At what share of B replaced by Al does the density of states near the Fermi level of Fe2CoNiB4 (Pm) reach 0.561 states/eV per atom, within 0.004 states/eV per atom? Calculations with LDA in VASP are used to answer this. Results can be obtained at 0, 6.25, 12.5 and 25 % and at no other setting.

The first calculation, at 12.5 %, yields 0.570 states/eV per atom. The value exceeds the target. As one run does not reveal the direction, 0 % is tried next, giving 0.547 states/eV per atom. From the last two runs, a linear estimate puts the target at about 7.6 %. At 6.25 %, the nearest setting to this, the result is 0.559 states/eV per atom. The result meets the target within the tolerance, and the search stops here, after three runs.

For reference, the runs are set out below in the order in which they were made.

```
share replaced (%),DOS within 0.4 eV of the Fermi level (states/eV per atom)
12.5,0.570
0,0.547
6.25,0.559
```